A minimum direct gap of 3.42 eV, within 0.10 eV, is the target for a search among 12 crystals of four elements. The calculations use AM05 in SIESTA 5.4.2, one candidate after another.

From earlier calculations, the candidates have the following values of formation energy:

```
candidate	formation energy (eV/atom)
LiAlCd2Te4 (I-42m)	-0.4980
Cd2GeSnO6 (R3)	-1.3612
Mg2TaAlO6 (Fm-3m)	-2.5137
MgPbTeSe (R3m)	-0.7447
ZnBe3SO3 (Pm)	-1.8460
Sr2HfPbO6 (I4/m)	-2.5986
AlCd2AuTe4 (I-42m)	-0.2138
LaNbSn2O6 (C2/m)	-2.2496
NaCaLaCl6 (P312)	-2.4213
AlGaIn2As4 (P-42m)	-0.2982
NaLaZr2O6 (Fm-3m)	-3.1270
NaAsTeSe (P3m1)	-0.2518
```

For crystals of four elements, earlier results link a higher formation energy to a smaller minimum direct gap in most cases. The choice of the next candidate follows this trend.

The first candidate is NaCaLaCl6, with a minimum direct gap of 4.45 eV. To lower the result, a crystal with a higher formation energy is taken: ZnBe3SO3 (-1.8460 eV/atom). Its result is 1.74 eV. Drawing a straight line through the last two results gives a formation energy of about -2.2026 eV/atom. LaNbSn2O6, with -2.2496 eV/atom, lies nearest and yields 1.94 eV. The search ends without a match. From the results so far and the rule that guided the search, the wanted crystal should have a formation energy between -2.4213 eV/atom and -2.2496 eV/atom, yet no untried candidate falls in that range. The closest result was 4.45 eV, for NaCaLaCl6.